Calculations with PBE in VASP were run for Ga2AsP (P3m1) to find the share of Ga replaced by Al giving a band gap of 1.12 eV, within 0.03 eV. Runs could be carried out only at 0, 33.3, 50, 83.3 and 100 %.

The first run, at 50 %, gave 1.18 eV. This came out too high, but one run alone did not show the direction, so a second run followed at 100 %, giving 1.71 eV. Because the last step went the wrong way, we ran the calculation at 33.3 % on the other side and obtained 1.11 eV. With this result inside the tolerance, the search was complete after three runs.